The aim is to find, among 12 crystals that contain tin, one with a minimum direct gap of 2.53 eV, to within 0.07 eV. The minimum direct gap is calculated with r2SCAN+rVV10 in VASP 6.6.1, one candidate at a time. Structures come from an earlier relaxation with PBE+D3(BJ). The table gives the known mean atomic mass for every candidate.

```
candidate,structure,mean atomic mass (u)
SnSO,P-4m2,56
TiSn2S6,C2/m,53
SnPbI6,R3,136
BeSnS2,Cm,48
MgZnSn2O4,P4mm,49
ZrSn3SeS7,P3m1,63
ZnSn5O6,Cm,63
SnPbAsP,R3m,108
SnSb2O6,R3,51
SnS2,CdI2 type,61
ZnSnO2,P2_1/m,54
SnF4,I4/mmm,39
```

Earlier results suggest that, within crystals that contain tin, the minimum direct gap is mostly smaller where the mean atomic mass is higher. This informs the next choice.

A first calculation, for SnPbAsP, gives 0.88 eV. Below target. Next is SnS2, whose mean atomic mass is lower, at 61 u. It returns 2.15 eV. A linear estimate from the last two results places the target near a mean atomic mass of 47 u. The closest remaining candidate is BeSnS2, at 48 u, which gives 2.53 eV. Close enough to 2.53 eV, so this crystal is the one looked for.